Selection of a crystal with a target minimum direct gap from crystals of space group Cm

The aim is to identify which of 9 crystals of space group Cm has a minimum direct gap of 1.4 eV within 0.1 eV. Candidates are calculated one after another with AM05 in Quantum ESPRESSO 7.5. The geometries are those obtained from an earlier relaxation with PBEsol.

The candidates are listed below together with their mean atomic mass, which is known beforehand.

| candidate | mean atomic mass (u) |
|---|---|
| GaIn2B3N6 | 34.7 |
| Sc2Al3GaN6 | 27.1 |
| AlGa5P6 | 46.8 |
| AlGa5N6 | 38.3 |
| YAlGaN3 | 37.9 |
| In4AsP3 | 78.4 |
| AlGa5As6 | 68.8 |
| AlIn3As2P2 | 72.9 |
| Ga3SbAsP | 72.8 |

Among crystals of space group Cm, earlier results show that the minimum direct gap is mostly smaller where the mean atomic mass is higher. The candidates are chosen with this in mind.

1. For AlGa5As6, the first candidate, the calculated minimum direct gap is 0.6 eV.
2. A lower mean atomic mass is sought in the next candidate because the last result lies below the target. This leads to AlGa5P6, with 46.8 u, which gives 1.4 eV.

With this result inside the tolerance, the crystal is identified as the one sought, after two runs.